It was to be found at which biaxial strain in the (0001) plane the band gap of Zn2GeSnO6 (R3) comes to 4.39 eV, within 0.03 eV. For this, calculations were run with GLLB-SC in GPAW. The crystal structures had been relaxed with LDA before these calculations were made. Only -2.4, -1.2, 0, +1.2 and +2.4 % are available as settings for these runs.

A value of 4.10 eV was obtained from the first run, at 0 %. Too low a value was obtained, and one run does not show which way to go. A second run at -2.4 % gave 4.38 eV. With this result the target of 4.39 eV is reached within the tolerance, and the search was ended after two runs.